Finding the biaxial strain in the (010) plane that sets the volume per atom of TiNbCo4 (Pmma)

For TiNbCo4 (Pmma), the biaxial strain in the (010) plane is changed until the volume per atom is 12.567 Å³, within 0.020 Å³. All runs are done with PET-OMat-S in UPET 0.3.1. Only the values 0, +0.8, +1.6 and +2.4 % can be sampled in the calculations.

We start at 0 %. The result is 12.441 Å³. The value so far is too low. We know that stretching a crystal usually gives it more volume. The next run therefore used +0.8 %. It gave 12.569 Å³. The value is within the tolerance. No further runs are needed. The search took two runs. Between the runs, an interpolation puts the exact value of 12.567 Å³ at about +0.787 %.